The study searches 12 crystals of space group P-6m2 for one with an elastic constant C12 of 49.7 GPa, within 7.0 GPa. We compute the elastic constant C12 for one candidate after another, using rev-vdW-DF2 in VASP. The table below lists the mean nearest-neighbour distance of every candidate from earlier calculations.

<table>
<tr><th>candidate</th><th>mean nearest-neighbour distance (Å)</th></tr>
<tr><td>MoTeSe</td><td>2.638</td></tr>
<tr><td>WMo3Te6Se2</td><td>2.674</td></tr>
<tr><td>B4PN3</td><td>1.575</td></tr>
<tr><td>CrMoS4</td><td>2.351</td></tr>
<tr><td>GaInTe2</td><td>2.707</td></tr>
<tr><td>SiPbC2</td><td>2.006</td></tr>
<tr><td>GePbC2</td><td>2.039</td></tr>
<tr><td>B2PN</td><td>1.686</td></tr>
<tr><td>AlP</td><td>2.301</td></tr>
<tr><td>GaP</td><td>2.265</td></tr>
<tr><td>CrWSe4</td><td>2.489</td></tr>
<tr><td>BP</td><td>1.853</td></tr>
</table>

The choice follows a trend in earlier results for crystals of space group P-6m2: a larger mean nearest-neighbour distance usually comes with a lower elastic constant C12.

Our first calculation, on CrWSe4, returns 42.3 GPa.

The value falls short, so we move to CrMoS4, with a smaller mean nearest-neighbour distance of 2.351 Å. It returns 53.2 GPa.

That matches the target of 49.7 GPa, and the search stops after two runs.